Among 8 crystals that contain magnesium, one with a minimum direct gap of 2.66 eV (tolerance 0.10 eV) is sought. Candidates are calculated one after the other with HSE06+D3(BJ) in the unnamed plane-wave code. Before these calculations, all structures were relaxed with PBEsol.

Each candidate's mean atomic mass, which is known beforehand, is given below.

| candidate | mean atomic mass (u) |
|---|---|
| MgHgH3F (Amm2) | 41.2 |
| Sr2MgB2O6 (C2/m) | 28.8 |
| Sr2MgB2S6 (C2/m) | 37.6 |
| MgTiO3 (R-3) | 24.0 |
| Mg4Si2GeSnN8 (P1) | 28.5 |
| Sr2MgB2Se6 (C2/m) | 63.2 |
| MgZnH3F (Amm2) | 18.6 |
| MgCdH3F (Amm2) | 26.5 |

The choice of candidates is guided by earlier results for crystals that contain magnesium, in which a higher mean atomic mass mostly came with a smaller minimum direct gap.

The search begins with MgHgH3F. Its calculated minimum direct gap is 1.61 eV.

To bring the value up, we go to a lower mean atomic mass. The candidate Mg4Si2GeSnN8, at 28.5 u, gives 4.21 eV.

A straight line through the last two results places the target at a mean atomic mass of about 36.1 u. The closest remaining candidate is Sr2MgB2S6 (37.6 u), which gives 2.68 eV.

It matches the target of 2.66 eV within the tolerance, and the search stops after three runs.